Selection among crystals that contain tantalum by density of states near the Fermi level

Which of 13 crystals that contain tantalum has a density of states near the Fermi level of 0.371 states/eV per atom within 0.020 states/eV per atom? Candidates are calculated one at a time with PBE in VASP.

Known mean nearest-neighbour distances of the candidates, from earlier calculations, are as follows.

```
candidate           mean nearest-neighbour distance (Å)
Ta2RuW (P4/mmm)                                    2.77
Ta5WN3 (Cm)                                        2.13
TaW (Cmme)                                         2.75
TaNb2AlW4 (P4/mmm)                                 2.78
TiTaMoP3 (P3m1)                                    2.49
Ta2Si (CdI2 type)                                  2.57
TaNb3N4 (Pm)                                       2.05
Ta3Al5 (Pmmm)                                      2.77
TiTaAlC (R3m)                                      2.32
Ta2CN (P4/nmm)                                     2.20
TaNb2VC2 (Cm)                                      2.12
TaNbW2C4 (P2/m)                                    2.20
TaNb (P4/nmm)                                      2.87
```

Within crystals that contain tantalum, earlier results link a larger mean nearest-neighbour distance to a higher density of states near the Fermi level in most cases. The selection relies on this.

Starting with TaNb3N4, the calculated density of states near the Fermi level is 0.294 states/eV per atom. To raise the value, a crystal with a larger mean nearest-neighbour distance is taken: TaNb2VC2, at 2.12 Å. Its result is 0.375 states/eV per atom. This crystal satisfies the requirement, so no further candidates are checked. Total: two runs.